### Searching crystals of three elements for a target longitudinal speed of sound

This search covered 11 crystals of three elements and sought a longitudinal speed of sound of 5.3 km/s, within 0.1 km/s. Each candidate was calculated individually with PET-OMat-S using UPET.

Earlier calculations had provided the mean nearest-neighbour distance for every candidate, as summarised in the following table.

```
candidate          mean nearest-neighbour distance (Å)
TaMoN2 (P6_3/mmc)                                2.201
Ti7C3N4 (I4mm)                                   2.125
Fe2Ni5Pt (Pmm2)                                  2.508
MgPbS2 (P4/mmm)                                  2.848
In8AsN7 (Fmm2)                                   2.214
Nb3MoN4 (Pmm2)                                   2.212
Al4NiCu3 (R3)                                    2.459
TaSeN (P4/nmm)                                   2.377
Li4GaH4 (I4/m)                                   1.969
Mn2CoPd (P4/mmm)                                 2.559
Fe4Te3S5 (R3)                                    2.349
```

For crystals of three elements, earlier results indicated that the longitudinal speed of sound was mostly lower when the mean nearest-neighbour distance was larger. The choice of candidates followed this trend.

The calculation for Nb3MoN4, the first candidate, yielded 8.2 km/s. This result was too high, so a crystal with a larger mean nearest-neighbour distance was taken next: Mn2CoPd, with 2.559 Å, gave 5.3 km/s. The search among crystals ended here, as this candidate matched the target within the tolerance.